## Finding a crystal of the required maximum gap near the Fermi level among point defects in crystals that contain copper

We are looking for a crystal with a maximum gap near the Fermi level of 0.58 eV, give or take 0.02 eV, among 9 point defects in crystals that contain copper. Each candidate is calculated in turn with LDA, using CP2K 2026.2.

The change in volume per atom of each candidate is known from earlier calculations:

```
candidate,crystal structure,defect,change in volume (%)
Cu3TeS3Cl,R3m,"Se-doped, cell of 32 atoms",0.21
Mg2InCuS4,I-42m,"Cd-doped, cell of 32 atoms",3.34
YCuSO,Pmm2,"F-doped, +1.6% biaxial strain in the (001) plane, cell of 32 atoms",-0.80
AlCuSe2,I-42d,"Si-doped, cell of 32 atoms",0.55
Cu2HgSiSe4,I-4,"B-doped, cell of 32 atoms",-2.48
CuInS2,P-4m2,25% Zn,-3.51
ZnCu2GeS4,Pmn2_1,"In-doped, cell of 32 atoms",1.79
Zn2GaCuS4,I-42m,12.5% Br,5.16
Cu2HgGeS4,Pmn2_1,"Ga-doped, cell of 32 atoms",0.11
```

Earlier results for point defects in crystals that contain copper show that those with a larger change in volume per atom mostly have a larger maximum gap near the Fermi level, which guides the choice here.

We begin with CuInS2 with 25% Zn. Its maximum gap near the Fermi level is calculated as 0.25 eV. As the result is below the target, the next candidate should have a larger change in volume per atom. Si-doped AlCuSe2, at 0.55 %, comes out at 0.58 eV. This crystal is the one sought, and the search ends.